Among 13 crystals that contain tin, we seek a maximum zone-centre phonon frequency without LO shift of 631.18 cm⁻¹, allowing a deviation of 20.00 cm⁻¹. Calculations with MACE-MPA-0 in MACE proceed one candidate at a time.

For each candidate, the mean nearest-neighbour distance is already known from previous calculations. The table collects these values.

| candidate | structure | mean nearest-neighbour distance (Å) |
|---|---|---|
| LaIn2Sn | P4/mmm | 3.3369 |
| KLiSn4Br10 | I422 | 2.8941 |
| SnS2 | Fd-3m | 2.5938 |
| HfSnPb3O7 | I4mm | 2.1814 |
| GeSn2C | P3m1 | 2.3370 |
| SiGeSnO6 | P2 | 1.7016 |
| TiFeSn | half-Heusler | 2.6002 |
| AgSn3 | P-6m2 | 3.1139 |
| SrCuSnO4 | I4mm | 2.0944 |
| GeSn6C | Pm | 2.4569 |
| BaNb2SnO6 | P4/mmm | 2.2343 |
| Ba2SnPbO6 | Fm-3m | 2.2787 |
| Zr2NbSnO8 | P-4m2 | 2.0611 |

The choice of the next candidate follows a trend seen in earlier results for crystals that contain tin: a larger mean nearest-neighbour distance mostly comes with a lower maximum zone-centre phonon frequency without LO shift. A first calculation, for TiFeSn, returns 183.41 cm⁻¹. The value lies below the target. We therefore choose Zr2NbSnO8, with a smaller mean nearest-neighbour distance of 2.0611 Å, and obtain 625.39 cm⁻¹. The result meets the target of 631.18 cm⁻¹, so this crystal is the one sought.